For Mg (hcp), I determine with PBEsol calculations in VASP the biaxial strain in the (0001) plane at which the Fermi velocity comes to 9.83 ×10⁵ m/s within 0.01 ×10⁵ m/s. Calculations were feasible at -2, -1, 0, +1 and +2 % and at no other setting.

The initial run at 0 % gives a value of 9.91 ×10⁵ m/s. This is too high, and a single run does not show which direction to take, so I run a second calculation at +2 %. It gives 10.04 ×10⁵ m/s. Drawing a straight line through the two most recent results, I place the target at about -1.2 %. The calculation at -1 %, the closest setting available, yields 9.82 ×10⁵ m/s. This matches the target of 9.83 ×10⁵ m/s within the tolerance, so I stopped the search after three runs.

The following table collects these runs in the order I made them.

\begin{tabular}{lr}
\hline
strain (\%) & mean Fermi velocity (×10⁵ m/s) \\
\hline
0 & 9.91 \\
2 & 10.04 \\
-1 & 9.82 \\
\hline
\end{tabular}